I wanted to find the pressure at which the Fermi velocity of Cu (fcc) reaches 10.993 ×10⁵ m/s, within 0.010 ×10⁵ m/s, using PBEsol calculations in VASP. Calculations can be carried out at 0, 4, 8 and 16 GPa and at no other setting.

The first run, at 4 GPa, gave 11.055 ×10⁵ m/s.

With the value too high and only one run done, I chose 16 GPa as a probe. It gave 11.234 ×10⁵ m/s.

From a straight line through the last two runs I expected the target near -0.2 GPa. The run at 0 GPa, the nearest setting, gave 10.987 ×10⁵ m/s.

The result lies within the tolerance of the target, so no further runs are needed.

I summarize the runs in the table that follows, keeping the order in which they were run.

```json
[
  {"pressure (GPa)": 4, "mean Fermi velocity (×10⁵ m/s)": 11.055},
  {"pressure (GPa)": 16, "mean Fermi velocity (×10⁵ m/s)": 11.234},
  {"pressure (GPa)": 0, "mean Fermi velocity (×10⁵ m/s)": 10.987}
]
```